# Which thickness of a film with (11-20) faces brings Al3GaSb4 (R3m) to the set ionisation energy

For Al3GaSb4 (R3m), the thickness of a film with (11-20) faces is varied until the ionisation energy is 4.83 eV within 0.01 eV. Each run is a PBE calculation in Quantum ESPRESSO 7.5. The settings open to us are limited to 4.4, 6.6, 8.8 and 11 Å.

First run at 8.8 Å gives 4.79 eV. The result lies below the target, so a second run at 4.4 Å is needed to find the direction. It gives 5.06 eV. The target lies between the results at 4.4 Å and 8.8 Å, so the next run is at 6.6 Å, between them. It gives 4.83 eV. The search ends with this run, as the result lies within the tolerance.